Looking through crystals of space group Cc that contain phosphorus for a given band gap

Among 12 crystals of space group Cc that contain phosphorus, I searched for one with a band gap of 1.8 eV, within 0.2 eV. The calculations used r2SCAN in VASP, one candidate per run.

I looked up the mean nearest-neighbour distance for each candidate in earlier calculations. The table below lists them.

| candidate | mean nearest-neighbour distance (Å) |
|---|---|
| GaIn2AsP2 | 2.45 |
| PNO | 1.57 |
| Ga3AsP2 | 2.37 |
| In2CdSnAs3P | 2.59 |
| In3AsP2 | 2.57 |
| Al3BP4 | 2.17 |
| CdSiAsP | 2.36 |
| ZnSiAsP | 2.31 |
| CdSnAsP | 2.56 |
| Nb3AsP2 | 2.54 |
| Al3GaP4 | 2.37 |
| InP3O9 | 1.55 |

The choice was guided by earlier results for crystals of space group Cc that contain phosphorus. In those, a larger mean nearest-neighbour distance mostly came with a smaller band gap.

I started with In3AsP2, which gives 0.7 eV.

That is too low. So the next candidate has a smaller mean nearest-neighbour distance: Ga3AsP2, at 2.37 Å. It gives 1.8 eV.

That matches the target of 1.8 eV. The search ends with this crystal, after two runs.